The target for SiC (wurtzite) is a lattice parameter a of 3.91 Å, within 0.04 Å. The setting to find is the share of C replaced by Ge, and HSE06 calculations in the unnamed code are used for it. The choice is limited to 0, 16.7, 50, 83.3 and 100 %. Settings in between can't be run.

The first run, at 0 %, gives 3.07 Å. Too low on the first run, at the edge of the range. Only one direction is left to search. With 16.7 %, the result is 3.20 Å.

That step went the right way but not far enough, so the next run is further on, at 83.3 %. It gives 3.76 Å. Closer, but not there yet. We continue to 100 % and get 3.91 Å. Close enough to the target of 3.91 Å. The search ends after four runs.